Which of 9 crystals of space group P-6m2 has a Debye temperature of 477.3 K, within 10.0 K? To answer this, we run MACE-MPA-0 calculations in MACE 0.3.16, one candidate at a time.

Earlier calculations supply the mean nearest-neighbour distance for all candidates, and I list them here.

\begin{tabular}{lr}
\hline
candidate & mean nearest-neighbour distance (Å) \\
\hline
Sc2AlInO6 & 2.02 \\
Zn4Bi3Sb & 2.79 \\
Mn2CoCuGe2 & 2.47 \\
In2Ni3Sn & 2.64 \\
Co7Si4 & 2.29 \\
Zr6AlSiC4 & 2.40 \\
YFeNi3Cu & 2.51 \\
Zn3Pt & 2.68 \\
VRuN2 & 2.08 \\
\hline
\end{tabular}

Earlier results for crystals of space group P-6m2 show that those with a larger mean nearest-neighbour distance mostly have a lower Debye temperature. I use this to guide the choice.

Our first calculation treats VRuN2 and gives a Debye temperature of 589.3 K. With the result above the target, we turn to a larger mean nearest-neighbour distance. The candidate Co7Si4 has a mean nearest-neighbour distance of 2.29 Å and gives 484.0 K. That is close enough to 477.3 K, and the search ends with this crystal.